## Finding the pressure that gives Ag6AsPO8 (P23) a chosen change in volume per atom

For Ag6AsPO8 (P23), we search for the pressure that brings the change in volume per atom to -7.0 %, accepting any result within 0.4 %. All runs use PBEsol in Quantum ESPRESSO 7.5. Runs are available at 4, 8, 12 and 16 GPa and at no other settings.

We begin at 4 GPa and obtain -3.7 %.

With the first run at a limit of the range and its value too high, the remaining choices all lie on one side. The run at 8 GPa yields -6.8 %. The result is close enough to the target of -7.0 %, and no further runs are needed.